Among 9 crystals of space group I-4m2, one is sought whose volume per atom lies within 0.6 Å³ of 12.4 Å³. Candidates are calculated one after the other, using LDA in Quantum ESPRESSO. For all candidates, the mean atomic mass is known in advance. It is listed here.

<table>
<tr><th>candidate</th><th>mean atomic mass (u)</th></tr>
<tr><td>Sn2CO2</td><td>56.29</td></tr>
<tr><td>Hf2SiSnO8</td><td>52.65</td></tr>
<tr><td>ZrTiS4</td><td>44.56</td></tr>
<tr><td>TiNiRuSi2</td><td>52.76</td></tr>
<tr><td>NbGeO4</td><td>38.26</td></tr>
<tr><td>CaMoS2Cl</td><td>47.12</td></tr>
<tr><td>Cd4SnSeS4</td><td>77.56</td></tr>
<tr><td>Ga3SbN2</td><td>59.82</td></tr>
<tr><td>Hg3Te2Se</td><td>155.99</td></tr>
</table>

Within crystals of space group I-4m2, the volume per atom is mostly larger where the mean atomic mass is higher. Earlier results show this trend. It guides which candidate comes next. First candidate: ZrTiS4, with a volume per atom of 20.4 Å³. The result is above the target. The next candidate should have a lower mean atomic mass. NbGeO4, at 38.26 u, gives 12.1 Å³. This crystal is the match. The search took two runs.